We want to know the pressure for which the minimum direct gap of ZrSnSe2S2 (P-4) comes to 1.95 eV within 0.02 eV. Calculations with HSE06@PBE, carried out in GPAW, will tell us. The structures entering these calculations come from an earlier relaxation with r2SCAN. The set of possible settings is fixed: runs can be made at 0, 1.5, 3, 4.5 and 6 GPa, but not at any other value.

We begin with a run at 0 GPa, which gives 2.16 eV. Since the first run already sat at an end of the range and came out too high, the search can only move the other way. 1.5 GPa gives 2.00 eV. That moved us towards the target without reaching it, so the next run is further on, at 3 GPa. It gives 1.89 eV. No available setting meets the target of 1.95 eV. It lies between the results for the neighbouring settings 1.5 GPa and 3 GPa, yet both miss it by more than the tolerance allows. Of these, 1.5 GPa comes closest with 2.00 eV, while linear interpolation between them places the target at roughly 2.2 GPa.